**What share of Se replaced by Te gives Ga2SeS (single layer) the mean nearest-neighbour distance we are after**

At what share of Se replaced by Te does the mean nearest-neighbour distance of Ga2SeS (single layer) reach 2.444 Å, to within 0.003 Å? Calculations with WC in SIESTA answer the question. The calculations can only be run at a fixed set of settings, however: 0, 25, 50, 75 and 100 %.

The opening run is made at 25 % and returns 2.404 Å.

This is below the target, but one run alone cannot say in which direction to move. A second run at 50 % gives 2.418 Å.

If the last two results are joined by a straight line, the target lies at about 96 %. The nearest setting available, 100 %, gives 2.445 Å.

That lies within the tolerance, and no further runs are needed.